**A search over strain along [001] under uniaxial stress for a target band gap of LuScTa2O8 (P2)**

At which strain along [001] under uniaxial stress does LuScTa2O8 (P2) have a band gap of 4.01 eV, within 0.01 eV? We answer this question with PBE calculations in VASP. We can only run the calculations at -1.5, 0, +1.5 and +3 %.

At +3 %, our first run yields 3.97 eV.
I start at one end of the range, and the result falls short. This leaves settings on one side only. With +1.5 %, the value becomes 4.01 eV.
The search stops here, with two runs in total, because this value matches 4.01 eV closely enough.